**Finding the strain along [100] under uniaxial stress at which Pt2Sn2SeS7 (Cm) reaches a set density**

The aim is the strain along [100] under uniaxial stress at which the density of Pt2Sn2SeS7 (Cm) comes to 6.174 g/cm³, within 0.010 g/cm³. The runs use PBE+D3(BJ) in VASP 6.6.1. Calculations are available only at -3, -1.5, 0, +1.5 and +3 %.

Run one, at +3 %: 6.007 g/cm³. The value so far is too low. Since stretching a crystal usually lowers its density, the next run uses 0 %, which gives 6.123 g/cm³.

A straight line through the two latest results meets the target near -1.3 %, so the next run uses -1.5 % and gives 6.177 g/cm³. The result lies close enough to 6.174 g/cm³, within the tolerance, and the search is complete.

All runs described above are listed below in the order they were made.

```
strain (%)  density (g/cm³)
3                     6.007
0                     6.123
-1.5                  6.177
```